This record addresses the following question: at which pressure does the density of Ni4B3 (Pnma) reach 7.952 g/cm³, within 0.010 g/cm³? The answer is determined by calculations with r2SCAN in VASP. Results exist for the settings 0, 3, 6 and 9 GPa only. Intermediate settings were not computed.

Starting at 0 GPa, the value obtained is 7.720 g/cm³. As pressure raises the density, and the value obtained so far was too low, the search continued with 3 GPa. The result was 7.802 g/cm³. A straight line through the last two runs reaches the target at about 8.5 GPa. The nearest available setting is 9 GPa, which gives 7.959 g/cm³. The result is close enough to 7.952 g/cm³, so no further runs are needed. The search took three runs.